Question: at what biaxial strain in the (100) plane is the density of Ba2HfS4 (I4/mmm) equal to 4.95 g/cm³, within 0.01 g/cm³? Method: PET-MAD-S 1.6 calculations with UPET 0.3.1. The choice is limited to -1.5, -0.75, 0, +0.75 and +1.5 %, the only settings at which runs can be made.

The search begins at 0 %, which gives 5.00 g/cm³. Because stretching a crystal usually lowers its density, a value that is too high points to +0.75 %. That run gives 4.95 g/cm³. That is close enough to the target of 4.95 g/cm³, and we are done after two runs.